**Finding the biaxial strain in the (110) plane that gives Na3BrCl2 (I4/mmm) the minimum direct gap I want**

The aim is to locate the biaxial strain in the (110) plane for which the minimum direct gap of Na3BrCl2 (I4/mmm) comes to 5.89 eV within 0.01 eV, using HSE06@PBE in GPAW. Before these calculations, all structures had been relaxed with PBEsol. Runs are only possible at 0, +1, +2 and +3 %, so the answer has to come from one of those settings.

A first calculation at +3 % comes out at 5.69 eV. The first run used the setting at the very end of the range, and its result was too low, so the search continued with the settings on the only side left, beginning with +2 %. It gave 5.75 eV. From a straight line through the last two runs, the target should be met at around −0.3 %. The closest setting is 0 %, and it gives 5.89 eV. That meets the target within the tolerance, so we can stop here.